Finding the biaxial strain in the (010) plane at which GeBiSbTe4 (C2/m) reaches a given strain normal to the plane

Using VASP and r2SCAN, we sought the biaxial strain in the (010) plane at which the strain normal to the plane of GeBiSbTe4 (C2/m) comes to −0.9 %, with a tolerance of 0.1 %. The calculations are limited to -1, -0.5, +0.5 and +1 %.

First result: −0.4 %, at +0.5 %. +1 % is run next, because the value is too high and a crystal that is stretched in a plane usually gets thinner across it. It gives −0.9 %. The target, −0.9 %, is met within tolerance, and the search ends.